### Finding the volume per atom that sets the pressure of GaN (rock salt)

This search determines the volume per atom that brings the pressure of GaN (rock salt) to -10 GPa (tolerance 1 GPa). Each run is an HSE06 calculation in the unnamed plane-wave code. Runs are available only at 9.374, 9.528, 9.54 and 9.735 Å³.

At 9.54 Å³, the starting point, the result is -6 GPa. Because a smaller volume means a higher pressure, a value that is too high calls for a move toward 9.735 Å³. That run gives -10 GPa. The value falls inside the tolerance, and the search ends here.